For Ba3ZrSn2O9 (P4/mmm), we look for the biaxial strain in the (001) plane that gives a density of 6.461 g/cm³ within 0.020 g/cm³. Each run is a calculation with SevenNet-0 in SevenNet 0.13.0. Only the settings -1.2, 0, +1.2 and +2.4 % can be used in the calculations.

A first calculation is made at 0 %. The result is 6.555 g/cm³. Because the current value is too high and stretching a crystal usually lowers its density, the setting is moved accordingly. The run at +1.2 % gives 6.449 g/cm³. Since this is within the tolerance, the search is complete.